A search through films that contain strontium for a given ionisation energy

Among 13 films that contain strontium, the search looks for one whose ionisation energy comes to 6.0 eV, give or take 0.1 eV, calculating candidates one by one with HSE06@PBE in GPAW. The geometry of each crystal came from an earlier relaxation with r2SCAN, a method other than the one used for the values here.

Previous calculations supply the starting point here, namely the band gap of each candidate:

\begin{tabular}{lrrr}
\hline
candidate & crystal structure & film & band gap (eV) \\
\hline
Sr3P4(010) & Fdd2 & 8.6 Å & 1.689 \\
SrCaZn4P4(010) & C2/m & 6.0 Å & 1.547 \\
Sr2SeS(110) & P4/mmm & 15.5 Å & 3.390 \\
SrHBr(100) & P4/nmm & 10.5 Å & 4.678 \\
SrSnS2(010) & P2\_1/c & 11.7 Å & 2.248 \\
SrS(110) & rock salt & 4.2 Å & 3.550 \\
BaSrTe2(001) & – & 13 Å, Ba at the surface & 2.339 \\
SrC2(110) & I4/mmm & 8.7 Å & 3.041 \\
Sr3As4(010) & Fdd2 & 4.4 Å & 1.661 \\
SrTe(001) & – & 13 Å, Sr at the surface & 2.680 \\
SrF2(110) & fluorite & 8.2 Å & 7.498 \\
SrSnTe2(001) & – & 13 Å, Sn at the surface & 1.083 \\
Sr2MgWO6(100) & I4/m & 8.2 Å & 3.714 \\
\hline
\end{tabular}

The choice is guided by a trend seen in earlier results for films that contain strontium: those with a larger band gap mostly have a higher ionisation energy as well. The first candidate is BaSrTe2(001), and its ionisation energy comes out at 4.5 eV. The value lies below the target. A larger band gap is needed, and SrHBr(100), with 4.678 eV, gives 6.0 eV. That falls inside the tolerance, so this is the crystal the search set out to find.